## Picking out one of the crystals that contain gallium with a given Debye temperature

We have 11 crystals that contain gallium and want the one whose Debye temperature is 342 K, within 7 K. Each candidate gets its own PET-OMAD-S+D3(BJ) calculation in UPET, one after another. Earlier calculations provide the mean nearest-neighbour distance for all of the candidates, collected in this table:

```
candidate,structure,mean nearest-neighbour distance (Å)
AlGa3InN5,Cm,1.98
GaAlP2,R3m,2.34
Ga4InSb5,I-4m2,2.64
Al5Ga2In3As10,Pm,2.45
Ga5As2P3,Imm2,2.35
LiGaSeS,P2/c,2.48
Ga4In2AsP5,Cm,2.38
AlGaIn4P6,P3m1,2.43
AlGaInP3,P3m1,2.37
Al3GaIn2Sb2As4,C2,2.51
GaInAs2,Pmm2,2.48
```

What guides the choice is a trend in earlier results for crystals that contain gallium: where the mean nearest-neighbour distance is larger, the Debye temperature is mostly lower.

The first calculation is for AlGaIn4P6, and the result is 316 K. The value is too low. The next choice is therefore Ga4In2AsP5, which has a smaller mean nearest-neighbour distance of 2.38 Å, and its result is 331 K. A straight line through the last two results puts the target at a mean nearest-neighbour distance of about 2.34 Å. Among the candidates left, GaAlP2 comes nearest with 2.34 Å, and it gives 445 K. Drawing a straight line through the last two points, the target should sit near a mean nearest-neighbour distance of 2.38 Å. The closest remaining candidate is AlGaInP3, at 2.37 Å, which gives 365 K. We were aiming for 342 K, and combining everything computed so far with the rule we searched by, the wanted crystal should have a mean nearest-neighbour distance between 2.37 Å and 2.38 Å. The trouble is that no untried candidate lies in that range. Across four runs, the closest value was 331 K, for Ga4In2AsP5.